Calculations with PBE in VASP 6.6.1 search 13 crystals of space group Pmm2 for an effective hole mass of 0.542 mₑ, within 0.070 mₑ. One candidate is calculated at a time.

For each candidate, the band gap was calculated earlier. These values appear below.

```
candidate,band gap (eV)
BeCdTeSe,1.0
Si11Ge,0.6
CsYSO,1.5
Zr2HfMoO8,0.5
Al7GaAs4P4,1.3
Sc2AlGaIn2N6,1.4
ZnCd3Te2SeS,0.5
AlGaIn2P4,1.2
Al3InSb2AsP,0.5
Al3AsP2,1.3
Al3In3AsP5,1.2
SrZrTiPbO6,2.4
Ta3NbO10,1.8
```

Earlier results for crystals of space group Pmm2 suggest a rule. A larger band gap mostly comes with a larger effective hole mass. Candidates were chosen with this in mind.

1. The first calculation, for ZnCd3Te2SeS, gives 0.147 mₑ.
2. This is too low. A crystal with a larger band gap is next. This is BeCdTeSe, with a band gap of 1.0 eV. It gives 0.231 mₑ.
3. The result is too low. The next crystal, Al7GaAs4P4, has a larger band gap of 1.3 eV. It yields 0.267 mₑ.
4. The value is too low. The search moves to a larger band gap. CsYSO, with 1.5 eV, gives 0.933 mₑ.
5. The last two results define a straight line. It reaches the target near a band gap of 1.4 eV. Sc2AlGaIn2N6, with 1.4 eV, is closest. It yields 0.542 mₑ.

This is the crystal that was looked for. No further crystals were checked.